Selecting from crystals of space group R3m that contain antimony by minimum direct gap

We have 9 crystals of space group R3m that contain antimony and want one with a minimum direct gap of 0.215 eV, give or take 0.030 eV. The minimum direct gap is calculated with LAK, using VASP 6.6.1, for one crystal at a time. The crystal structures were relaxed beforehand with a different method, r2SCAN.

To guide the search we use the mean atomic mass, already known for each candidate and listed below.

| candidate | mean atomic mass (u) |
|---|---|
| CuSbTeSe | 98.0 |
| Al2SbAs | 62.7 |
| InAlSb2 | 96.3 |
| AlGa3InSb5 | 96.0 |
| AlGaIn2Sb4 | 101.7 |
| Al3InSb2P2 | 62.7 |
| Al3In2Sb2As3 | 77.9 |
| Ga5SbAs3P | 72.6 |
| AlGa4Sb5 | 91.5 |

We can use what is known about crystals of space group R3m that contain antimony. In earlier results, those with a higher mean atomic mass mostly had a smaller minimum direct gap, and we choose the next candidate accordingly.

We begin with Al3In2Sb2As3, which gives 0.301 eV. That is too high, so we turn to a crystal with a higher mean atomic mass: AlGa3InSb5, with 96.0 u. It gives 0.449 eV. The result for AlGa3InSb5 moved away from the target, against the rule of thumb. So mean atomic mass is not all that counts, and we carry on with the search. Since we are above the target, we move to a higher mean atomic mass. The candidate is CuSbTeSe (98.0 u), and it gives 0.392 eV. To bring the result down, we pick a crystal with a higher mean atomic mass, namely AlGaIn2Sb4 at 101.7 u. The calculation gives 0.211 eV. This crystal meets the target of 0.215 eV within the tolerance, so it is the one we were looking for. The search took four runs.